Which of 12 crystals that contain tantalum has a formation energy of −1.038 eV/atom, within 0.070 eV/atom? Candidates were calculated one at a time using PBE in VASP. The mean atomic mass was known for each candidate in advance:

| candidate | mean atomic mass (u) |
|---|---|
| TaN (wurtzite) | 97.48 |
| TaFePb2O6 (Fm-3m) | 74.72 |
| Ta2PbAs2O9 (I4/mmm) | 61.64 |
| TaNb4CN4 (P3m1) | 62.06 |
| TiTaAl3Ag (Amm2) | 69.61 |
| TaNbAl2O8 (I-4) | 37.98 |
| TaAl (Cmmm) | 103.97 |
| Ta2Cr3Si (P6_3/mmc) | 91.00 |
| Ta2Se8I (I422) | 101.87 |
| TaNb2VC3 (R3m) | 64.82 |
| Na2TaZnO4 (P-6m2) | 44.54 |
| Ta2GaCo3 (P6_3/mmc) | 101.40 |

Among crystals that contain tantalum, earlier data showed mean atomic mass and formation energy mostly rising together: a higher mean atomic mass usually meant a higher formation energy. Candidates were picked accordingly.

The first candidate was TaNb2VC3, with a formation energy of −0.590 eV/atom.

With the result too high, the search moved to a lower mean atomic mass: Na2TaZnO4 (44.54 u), which gave −1.823 eV/atom.

A straight line through the last two results put the target at a mean atomic mass of about 57.45 u. Of the remaining candidates, Ta2PbAs2O9 came nearest (61.64 u) and gave −1.861 eV/atom.

Ta2PbAs2O9 did not follow the rule of thumb: its result moved away from the target. The mean atomic mass alone was therefore not decisive, and further candidates were calculated. To bring the value up, a higher mean atomic mass was needed. TaNb4CN4, at 62.06 u, was calculated and returned −0.998 eV/atom.

This crystal matched the requirement, and the search ended after four runs.